# Finding the biaxial strain in the (001) plane at which Rh3OsB8 (Amm2) has the wanted density

We want to find the biaxial strain in the (001) plane at which the density of Rh3OsB8 (Amm2) comes to 9.24 g/cm³, to within 0.02 g/cm³, using LDA calculations in the unnamed plane-wave code. Only the settings -2.4, -1.6, -0.8 and 0 % are available for runs.

The first run, at 0 %, gives 9.12 g/cm³. Our current value was too low. Physics helps here: stretching a crystal usually lowers its density. That fixes the side of the next setting, −1.6 %, and the run there gave 9.35 g/cm³. Taking a straight line through the last two runs, we expect the target near −0.83 %. The run at −0.8 %, the nearest setting available, gives 9.24 g/cm³. That meets the target of 9.24 g/cm³ within the tolerance, which ends the search after three runs.